The task is to find, among 12 crystals of three elements, one with a volume per atom of 19.47 Å³, within 0.70 Å³. Candidates are calculated one by one with rev-vdW-DF2 in VASP.

The table lists the mean atomic mass of each candidate, which is already known:

| candidate | mean atomic mass (u) |
|---|---|
| Cd2TeSe (C2/m) | 108 |
| HgSbAs (R3m) | 132 |
| NbReSe4 (P-6m2) | 99 |
| In4Se3S (P3m1) | 91 |
| WSeS (P6_3mc) | 98 |
| Cd4Se3S (P4/mmm) | 90 |
| ZrCrN2 (P-6) | 43 |
| ScFeO3 (P4mm) | 30 |
| Pt4Se7S (P3m1) | 114 |
| Ge2NF (Pmn2_1) | 45 |
| Mo4Se5S3 (Pm) | 73 |
| In2Ge2S5 (P-3m1) | 59 |

Earlier work on crystals of three elements links mean atomic mass to volume per atom. A higher mean atomic mass mostly comes with a larger volume per atom. The choice of candidates follows this.

The first candidate is ZrCrN2. Its volume per atom comes out at 10.79 Å³. The result is below the target, so we pick a crystal with a higher mean atomic mass. This is Cd4Se3S, with 90 u. It yields 22.50 Å³. The last two results, joined by a straight line, suggest a mean atomic mass of about 78 u. Next is Mo4Se5S3, whose mean atomic mass of 73 u comes nearest. It gives 19.55 Å³. This crystal is the one we were looking for. The search ends after three runs.